## Finding the pressure that gives ZnPbTeS (P4/mmm) the wanted Fermi velocity

Let's find which pressure brings the Fermi velocity of ZnPbTeS (P4/mmm) to 6.05 ×10⁵ m/s, within 0.01 ×10⁵ m/s. The calculations use r2SCAN in GPAW 26.7.0. The set of possible runs is limited to 0, 0.5, 1 and 1.5 GPa.

At 0 GPa, the first calculation comes out at 5.81 ×10⁵ m/s. So the opening run was at the edge of the range, and it gave too low a value. There is no room to go further out, which means every remaining candidate is on one side. We take 1 GPa next and get 5.97 ×10⁵ m/s. Using a straight line through the two latest runs, we'd expect the target at about 1.50 GPa. We run the nearest setting, 1.5 GPa, and get 6.05 ×10⁵ m/s. This result is within the tolerance, which ends the search.